Target: a maximum zone-centre phonon frequency without LO shift of 790.44 cm⁻¹, tolerance 20.00 cm⁻¹, among 12 crystals that contain aluminium. The calculations use HSE06 in the unnamed code and treat one candidate at a time. From earlier calculations, the candidates have the following bulk moduli:

\begin{tabular}{lr}
\hline
candidate & bulk modulus (GPa) \\
\hline
Al4GaCo5 (P4/mmm) & 204.92 \\
BaAl2AuGe (I4mm) & 67.03 \\
Al4CoNi2Ir (Pmmm) & 195.40 \\
Hf2AlN (R-3m) & 160.15 \\
Ta2Al3Ni (P6\_3/mmc) & 181.23 \\
AlAgS2 (P3m1) & 82.01 \\
Ta2Al3Pt (P6\_3/mmc) & 192.62 \\
YAlCO (P6\_3mc) & 165.01 \\
Al3Au5 (Cmmm) & 138.36 \\
AlGaSe5 (I-4) & 20.41 \\
NbAl5Pt2 (I4/mmm) & 143.40 \\
AlIrO4 (I4\_1md) & 266.37 \\
\hline
\end{tabular}

Earlier results on crystals that contain aluminium guide the selection. Where the bulk modulus is higher, the maximum zone-centre phonon frequency without LO shift is mostly higher as well.

The candidate AlGaSe5 goes first and gives 387.03 cm⁻¹. Since the value is too low, we choose Ta2Al3Ni, whose bulk modulus is higher at 181.23 GPa. Its result is 551.75 cm⁻¹. The result stays under the target. The next candidate, AlIrO4, has a higher bulk modulus (266.37 GPa) and gives 799.35 cm⁻¹. That is within the tolerance, so this crystal is the one sought. The search stops here.